Films that contain strontium: a search on surface energy

Which of 12 films that contain strontium gives a surface energy of 0.994 J/m²? We accept results within 0.070 J/m². Calculations use PET-MAD-S 1.6 in UPET, one candidate at a time.

For each candidate, the mean nearest-neighbour distance is known from earlier calculations. The table lists these values.

```
candidate          crystal structure    film  mean nearest-neighbour distance (Å)
SrPd2As2(100)                 I4/mmm   8.9 Å                               2.6197
SrB6(110)                      Pm-3m  11.9 Å                               1.8679
SrHfRu4Si4(010)                 C2/m   8.3 Å                               2.4451
SrCaCu2Sb2(11-20)              P-3m1   9.0 Å                               2.7612
Sr2TiSnO6(100)                  I4/m  11.3 Å                               2.0469
Sr2PdO3(100)                    Immm   7.2 Å                               2.1264
BaSrI2F2(11-20)                 R-3m   6.4 Å                               2.8534
SrCdSbF(100)                  P4/nmm   4.4 Å                               2.5736
SrZnNF(100)                   P4/nmm   5.5 Å                               2.1620
SrCrO4(001)                   P2_1/c  10.3 Å                               1.7820
SrBrF(100)                    P4/nmm   8.4 Å                               2.6554
SrGaCu2(11-20)                  R-3m   4.2 Å                               2.5671
```

The choice is guided by earlier results for films that contain strontium. They show that a larger mean nearest-neighbour distance mostly comes with a lower surface energy. For BaSrI2F2(11-20), the first candidate, we get 0.193 J/m². Too low. We move to a smaller mean nearest-neighbour distance and try SrGaCu2(11-20) (2.5671 Å). The result is 1.020 J/m². This is the crystal the search was after. It took two runs to find it.